## MgSiO3 (Cm): minimum direct gap against pressure

Problem: find the pressure for which the minimum direct gap of MgSiO3 (Cm) equals 2.279 eV within a tolerance of 0.030 eV. Calculations use r2SCAN in GPAW. Consider only 0, 2.5, 5 and 10 GPa, since runs at any other setting are not possible here.

We begin at 2.5 GPa and obtain 2.687 eV. Since the value is too high and one run does not fix the direction, a second point is taken at 0 GPa. It gives 2.272 eV. This lies within the tolerance, and the search ends.